**MgZnCdO3 (Cmc2_1): share of O replaced by S required for a given lattice parameter a**

Objective: a lattice parameter a of 3.872 Å ± 0.010 Å for MgZnCdO3 (Cmc2_1), reached by adjusting the share of O replaced by S. Method: PBE+D3(BJ), run in SIESTA. The search is confined to 0, 16.7, 66.7, 83.3 and 100 %, since runs are possible at these settings only.

Run 1 at 16.7 %: 3.471 Å. The result lies below the target. A second run at 83.3 % is made to find the direction and yields 3.874 Å. This agrees with the target within tolerance, which ends the search.